# The ionisation energy as a selection criterion for films that contain oxygen

Which of 11 films that contain oxygen has an ionisation energy of 6.5 eV, within 0.1 eV? The ionisation energy is calculated for one candidate at a time with PBE in the unnamed code. The band gap of each candidate is known from earlier calculations and is listed in the table below.

| candidate | crystal structure | film | band gap (eV) |
|---|---|---|---|
| SiO2(10-10) | P3_121 | 7.2 Å | 2.02 |
| LuVO4(110) | I4_1/amd | 10.0 Å | 2.67 |
| In2O3(100) | C2/m | 12.9 Å | 0.92 |
| NbAlO4(100) | C2/m | 17.5 Å | 3.21 |
| KSbO3(11-20) | R-3 | 5.5 Å | 2.43 |
| Sr2NiMoO6(100) | I4/m | 5.6 Å | 0.67 |
| TiWO5(100) | Pmn2_1 | 7.6 Å | 2.22 |
| MgTiO3(11-20) | R-3 | 10.2 Å | 2.90 |
| AlGaO3(11-20) | R-3 | 9.9 Å | 2.23 |
| LiLa2RuO6(010) | P2_1/c | 11.6 Å | 0.47 |
| SrCeO3(11-20) | P3m1 | 7.7 Å | 1.87 |

In earlier results for films that contain oxygen, those with a larger band gap mostly also had a higher ionisation energy. This trend is used to decide which candidate to try next.

Starting with TiWO5(100), the calculated ionisation energy is 6.9 eV.

Because the last result exceeds the target, SiO2(10-10) is taken next for its smaller band gap of 2.02 eV. Its result is 7.5 eV.

This runs against the rule of thumb: the result for SiO2(10-10) lies further from the target. The band gap is therefore not the only thing that matters, and the search proceeds. Since the value is too high, the next crystal should have a smaller band gap. The choice is In2O3(100), at 0.92 eV, and it yields 6.5 eV.

With this the search is complete. This crystal meets the target of 6.5 eV within the tolerance.